## Volume per atom of B2PN (P-4m2) as a function of biaxial strain in the (001) plane

For B2PN (P-4m2), the biaxial strain in the (001) plane is varied until the volume per atom reaches 8.403 Å³, within 0.010 Å³. Each value comes from r2SCAN in VASP. The calculations can be run at -1.5, -1, -0.5 and 0 % and at no other settings.

The first run, at 0 %, gives 8.605 Å³. The value so far is too high. Since stretching a crystal usually gives it more volume, the next setting is -0.5 %, which gives 8.540 Å³. The last two runs, joined by a straight line, point to about -1.55 %. The closest setting we can use is -1.5 %, giving 8.409 Å³. This matches the target of 8.403 Å³ within tolerance. The search stops after three runs.

The following table gives every run from this page in the order it was made.

```
strain (%),volume per atom (Å³)
0,8.605
-0.5,8.540
-1.5,8.409
```